We seek the biaxial strain in the (0001) plane at which CdZnS2 (P3m1) attains a mean nearest-neighbour distance of 2.4025 Å, within 0.0010 Å, using PET-OMat-S calculations in UPET. Calculations are, however, available only at -4.5, -3, -1.5 and 0 %, so the answer must be drawn from these settings alone.

Starting at 0 %, one obtains 2.4228 Å. It is known that stretching a crystal usually moves its atoms apart. As the result obtained so far is too high, the search moves accordingly to -3 %, where the value is 2.4030 Å. The target of 2.4025 Å is thereby met to within the tolerance, and the search stops here.